Question: which of 11 crystals that contain ruthenium has a mean nearest-neighbour distance of 2.6175 Å, within 0.0200 Å? The mean nearest-neighbour distance is calculated for one candidate at a time with PBE in VASP.

Known values of mean atomic mass for all candidates are given in the following table.

<table>
<tr><th>candidate</th><th>mean atomic mass (u)</th></tr>
<tr><td>PdRuSiGe (P4mm)</td><td>77.05</td></tr>
<tr><td>AlRhRu (I4mm)</td><td>76.99</td></tr>
<tr><td>RbRu2SbO6 (P4/mmm)</td><td>50.54</td></tr>
<tr><td>Hf2NiRu (Heusler)</td><td>129.19</td></tr>
<tr><td>SrCa3Sc2Ru2O12 (R3)</td><td>34.59</td></tr>
<tr><td>NiRu5 (P-6m2)</td><td>94.01</td></tr>
<tr><td>LuYRu6C4 (P6/mmm)</td><td>76.53</td></tr>
<tr><td>AlRuBi2O6 (P4/mmm)</td><td>64.20</td></tr>
<tr><td>Al3RuW (I4mm)</td><td>73.17</td></tr>
<tr><td>SrRu2PbO6 (I-42m)</td><td>59.30</td></tr>
<tr><td>FeRuP (Amm2)</td><td>62.63</td></tr>
</table>

Within crystals that contain ruthenium, the mean atomic mass and the mean nearest-neighbour distance have tended to rise together: those with a higher mean atomic mass mostly have a larger mean nearest-neighbour distance. This informs the choice.

Starting with Hf2NiRu gives a mean nearest-neighbour distance of 2.7861 Å.

With the result too high, the search moves to NiRu5, whose mean atomic mass is 94.01 u, a lower value. It yields 2.6122 Å.

This is the crystal the search was looking for, so it ends here.